Here the task is to tune the biaxial strain in the (001) plane until the volume per atom of CdZnS2 (P-4m2) is 21.853 Å³, within 0.040 Å³. The runs are done with SCAN in GPAW. You can only run the calculation at the following settings: -2.4, -1.2, 0, +1.2 and +2.4 %.

The first run, at 0 %, gives 22.037 Å³. We move to -1.2 %, since the value so far is too high and stretching a crystal usually gives it more volume. This run gives 21.841 Å³. This lies within the tolerance of the target, so no further runs are needed.